## Screening crystals that contain selenium for a target band gap

Which of 10 crystals that contain selenium has a band gap of 1.22 eV, within 0.08 eV? We calculate the band gap one candidate at a time with HSE06 in VASP.

Previously calculated formation energies of the candidates are given below.

```
candidate            formation energy (eV/atom)
LiInCd2Se4 (I-42m)                      -0.8863
Mg2AlCuSe4 (I-42m)                      -1.1080
SrAlGaSe4 (P4/nbm)                      -1.3221
Al4SeCN2 (I-42m)                        -0.8309
Cu2HgSiSe4 (I-42m)                      -0.4254
ZnCd4Te4Se (R3m)                        -0.6070
Sc2AgAsSe2 (I-4m2)                      -1.1469
AlGaAu2Se4 (I-4)                        -0.5186
ZnAg2GeSe2S2 (Fmm2)                     -0.4290
CdHg5Se6 (P31m)                         -0.3740
```

Earlier results show that crystals that contain selenium with a higher formation energy mostly have a smaller band gap. The selection follows this trend.

The calculation begins with SrAlGaSe4 and yields 2.78 eV. The value is too high. ZnCd4Te4Se, with a higher formation energy (-0.6070 eV/atom), gives 1.26 eV. This crystal fulfils the requirement, and the search is complete after two runs.